Goal: find a crystal among 8 crystals of space group P4mm that contain oxygen with an elastic constant C12 of 78.9 GPa ± 5.0 GPa. Each candidate gets its own PBEsol run in GPAW 26.7.0.

The table lists the formation energy of each candidate, known from previous calculations.

```
candidate	formation energy (eV/atom)
TiSnPb2O6	-1.91
Ca2ZrTiO6	-3.22
PbTiO3	-2.36
WTeO6	-1.51
TiSnO3	-2.34
MoTeO6	-1.39
HfTiPb2O6	-2.46
Ba2TiPbO6	-2.47
```

Earlier results for crystals of space group P4mm that contain oxygen show that those with a higher formation energy mostly have a higher elastic constant C12 as well. That guides which candidate to try.

The first run is for WTeO6: 221.3 GPa.

That's too high, so next is a crystal with a lower formation energy: Ca2ZrTiO6, at −3.22 eV/atom. It gives 77.2 GPa.

So this crystal is the one, and no further candidates need checking.